### W4SeS7 (Pm): setting the density through the choice of strain along [010] under uniaxial stress

The aim was a density of 8.136 g/cm³ for W4SeS7 (Pm), to within 0.006 g/cm³, by adjusting the strain along [010] under uniaxial stress. The calculations used PBE+D3(BJ) in GPAW. It should be said that the calculations are restricted to -1, -0.5, 0, +0.5 and +1 %.

At 0 %, the calculation gives 8.118 g/cm³. Because stretching a crystal usually lowers its density, and the current value is too low, the appropriate next step is -0.5 %. The run there gives 8.146 g/cm³. This concludes the search without success. The results for -0.5 % and 0 % lie on either side of the target of 8.136 g/cm³, and no setting exists between them, but both miss the tolerance. Closest is -0.5 %, which gives 8.146 g/cm³. Linear interpolation puts the target at approximately -0.32 %.